## Search among crystals that contain molybdenum for a given volume per atom

This section searches 10 crystals that contain molybdenum for one with a volume per atom of 12.08 Å³ to within 0.40 Å³, calculating the volume per atom of each candidate in turn with r2SCAN+rVV10 in the unnamed code. The mean atomic mass of each candidate is already known:

```json
[
  {"candidate": "Ni4Mo (I4/m)", "mean atomic mass (u)": 66.1},
  {"candidate": "Mo2N (P-31m)", "mean atomic mass (u)": 68.6},
  {"candidate": "MoTe4Br (P-1)", "mean atomic mass (u)": 114.4},
  {"candidate": "RuMo3CN3 (P3m1)", "mean atomic mass (u)": 55.4},
  {"candidate": "Pt4Mo (I4/m)", "mean atomic mass (u)": 175.3},
  {"candidate": "NbMoSe3S (Pmm2)", "mean atomic mass (u)": 76.3},
  {"candidate": "V2MoO8 (Cm)", "mean atomic mass (u)": 29.6},
  {"candidate": "Mo2TeSeS2 (P3m1)", "mean atomic mass (u)": 77.1},
  {"candidate": "WMoSe4 (Pmma)", "mean atomic mass (u)": 99.3},
  {"candidate": "ZrMo3N4 (P-6m2)", "mean atomic mass (u)": 54.4}
]
```

In earlier results for crystals that contain molybdenum, mean atomic mass and volume per atom mostly rise together, with a higher mean atomic mass corresponding to a larger volume per atom. Candidates are chosen accordingly. Ni4Mo is taken first. Result: 11.22 Å³. Since the result falls short of the target, the search turns to Mo2N, whose mean atomic mass is higher, at 68.6 u. Its result is 12.11 Å³. This meets the target within the tolerance, and the search among the crystals ends here.